Screening crystals that contain beryllium for a target static permittivity

Task: find which of 12 crystals that contain beryllium has a static permittivity of 9.2, within 0.4. The static permittivity is calculated for one candidate at a time, with PBEsol in VASP.

The candidates and their band gap, as found in earlier calculations, are as follows.

| candidate | structure | band gap (eV) |
|---|---|---|
| BeCd2S3 | P3m1 | 1.5 |
| ZnBe3Se4 | P-43m | 2.6 |
| ZnBeS2 | P3m1 | 3.0 |
| Be4S3O | P-43m | 2.3 |
| Zn3BeTe4 | P3m1 | 1.6 |
| Mg3Be2CdTe6 | Cm | 2.1 |
| Be5CdSe6 | P3m1 | 1.4 |
| MgBe2P2 | P-3m1 | 0.6 |
| CsNaBeF4 | P6_3 | 6.4 |
| ZnBe3Te4 | P-43m | 1.8 |
| BeS | zinc blende | 2.9 |
| MgBe2As2 | P-3m1 | 0.3 |

For crystals that contain beryllium, earlier results show a trend: those with a larger band gap mostly have a lower static permittivity. The search uses this.

1. The first run is on ZnBe3Se4. It gives 8.4.
2. The value falls short. A crystal with a smaller band gap should help. Be4S3O, at 2.3 eV, gives 8.5.
3. Too low, so we look for a smaller band gap. Mg3Be2CdTe6 has 2.1 eV. It gives 9.0.

This is the crystal that was looked for. The search ends after three runs.